We want the density of TaAgW3 (Cm) to be 17.195 g/cm³, within 0.010 g/cm³. The question is which strain along [001] under uniaxial stress gives this. Calculations with PET-OMAD-S in UPET 0.3.1 answer it. Only the following settings can be computed: -2, -1, 0, +1 and +2 %.

At +2 %, the first calculation gives 17.125 g/cm³. The value so far is too low. We know that stretching a crystal usually lowers its density. So the next setting is +1 %, on the side this points to. It gives 17.194 g/cm³. That is within the tolerance, and no further run is needed.